The aim is to identify which of 11 crystals of space group R3c has a band gap of 5.48 eV, within 0.20 eV. The band gap is calculated for one candidate at a time, using PBE0@PBE in GPAW 26.7.0. Prior to these calculations, all structures were relaxed with PBE. The following table lists the candidates and their known mean atomic mass.

| candidate | mean atomic mass (u) |
|---|---|
| ZnSnO3 | 46 |
| AlGaO3 | 29 |
| YGaO3 | 41 |
| NaTaO3 | 50 |
| MgSiO3 | 20 |
| MgPbO3 | 56 |
| LiTaS3 | 57 |
| KTaS3 | 63 |
| NaNbO3 | 33 |
| GaBiO3 | 65 |
| LiTaO3 | 47 |

Previous calculations on crystals of space group R3c show a tendency for the band gap to be smaller when the mean atomic mass is higher. This tendency informs the choice of the next candidate. The search begins with ZnSnO3. Its band gap is calculated to be 3.46 eV. The value lies below the target. The search therefore moves to AlGaO3, whose mean atomic mass of 29 u is lower, and obtains 6.05 eV. A straight line through the last two results places the target at a mean atomic mass of about 33 u. Of the remaining candidates, NaNbO3 comes closest, at 33 u, and gives 5.39 eV. This is the crystal that was sought, and the search concludes here.